We sought the biaxial strain in the (001) plane at which the density of MgZnCd3Te5 (Cm) reaches 5.319 g/cm³ to within 0.009 g/cm³, using PBEsol calculations in VASP. Runs are available at -2, -1, 0, +1 and +2 % and at no other settings.

At −2 %, the initial run gave a value of 5.506 g/cm³.

The next setting, 0 %, was selected on physical grounds: the value so far was too high, and stretching a crystal usually lowers its density. This run gave 5.408 g/cm³.

The last two results, joined by a straight line, point to about +1.8 %. A calculation at the nearest available setting, +2 %, gave 5.319 g/cm³.

With this value inside the tolerance, the search was concluded.